Here we have 9 crystals of 5 elements. We want one whose volume per atom is 31.2 Å³, give or take 0.7 Å³. The runs use r2SCAN+D3(BJ)-ATM in the unnamed code, one candidate at a time. The mean atomic mass is already known for every candidate. The table lists it.

```
candidate,mean atomic mass (u)
SnH20Se2C8Cl4 (P2_1/c),15.28
KCaCO3F (P-6m2),22.60
As2H2C9S2Cl2 (P-1),23.23
GaIn3Sb2AsP (Pm),95.45
Ga4In4BiSb3As4 (R3m),100.76
In8Ge2Sb4SeS (Amm2),103.87
BaCaScTaO6 (F-43m),49.93
KNaY4Cu2S8 (Amm2),50.08
Zn3CdSiSnO8 (R3m),41.67
```

Among crystals of 5 elements, a higher mean atomic mass mostly goes with a larger volume per atom. Earlier results show this. It guides our choice.

1. We start with KCaCO3F. The result is 14.1 Å³.
2. The value is below the target. Next comes GaIn3Sb2AsP, whose mean atomic mass is higher at 95.45 u. The result is 29.0 Å³.
3. Too low. We need a higher mean atomic mass, so we take In8Ge2Sb4SeS (103.87 u). It gives 31.6 Å³.

The result is close enough to 31.2 Å³, and the search stops here.